How the pressure can be chosen to give NbC (rock salt) a required bulk modulus

Here the aim is to adjust the pressure until the bulk modulus of NbC (rock salt) comes within 1.0 GPa of 346.4 GPa. Each run is a calculation with PBEsol in VASP. It should be kept in mind that runs are possible at 0, 2, 4 and 6 GPa and at no other settings.

To begin with, we try 2 GPa, and the result is 330.3 GPa.

The result falls short of the target. With only one point, the right direction is unknown, so a second calculation follows at 6 GPa. It gives 346.9 GPa.

The value agrees with the target of 346.4 GPa within the tolerance, which concludes the search after two runs.

Interpolating between the calculated points, we expect exactly 346.4 GPa at about 5.88 GPa.